### Search among crystals of space group Amm2 for a set Sommerfeld coefficient

This memo tracks a search over 10 crystals of space group Amm2. Target Sommerfeld coefficient: 1.39 mJ/(K²·mol of atoms), within 0.06 mJ/(K²·mol of atoms). Runs use PBEsol+DMFT in w2dynamics, one crystal at a time. The crystal structures were relaxed beforehand with r2SCAN. DMFT describes the paramagnet at 600 K. Quasiparticle mass enhancement for each candidate, known from earlier calculations:

| candidate | mass enhancement |
|---|---|
| TiNbAl4 | 1.113 |
| V3CN2 | 1.207 |
| VWBC | 1.143 |
| ZrTiSi4 | 1.062 |
| WMoSiGe3 | 1.036 |
| Sr2Ni2S5O | 1.183 |
| Mn3Al2Re | 1.470 |
| VW2CN2 | 1.070 |
| ZrTiW2N2 | 1.039 |
| TiW2CN2 | 1.035 |

Earlier results for crystals of space group Amm2 show that a larger quasiparticle mass enhancement mostly goes with a larger Sommerfeld coefficient. This guides the choice.

We start with ZrTiSi4. Result: 0.52 mJ/(K²·mol of atoms). The value falls short. A crystal with a larger quasiparticle mass enhancement should help. V3CN2, at 1.207, gives 0.77 mJ/(K²·mol of atoms). The result is below target. We move to a larger quasiparticle mass enhancement and pick Mn3Al2Re (1.470). Result: 2.79 mJ/(K²·mol of atoms). The search ends here without a match. The expected quasiparticle mass enhancement lies between 1.207 and 1.470. This follows from the data collected and the rule used to pick candidates. The untried candidates all lie outside this range. V3CN2 came closest, with 0.77 mJ/(K²·mol of atoms).